Let's find, for InAs (zinc blende), the biaxial strain in the (110) plane at which the density is 5.45 g/cm³, allowing 0.01 g/cm³ either way. The calculations are done with r2SCAN in the unnamed code. Here the choice is fixed in advance: a run is possible at 0, +0.75, +1.5 and +2.25 % and at no other setting.

Our first run is at 0 %, and it returns 5.53 g/cm³. With the value too high, and given that stretching a crystal usually lowers its density, the next setting to try is +0.75 %. It gives 5.47 g/cm³. Still short of the target after that step, so the next run goes further, to +1.5 %. It gives 5.42 g/cm³. Here the target, 5.45 g/cm³, is bracketed by +0.75 % and +1.5 %, and there is nothing available in between. Neither result is close enough. +0.75 % comes nearest, at 5.47 g/cm³. Interpolating linearly, the target would sit at roughly +1.05 %.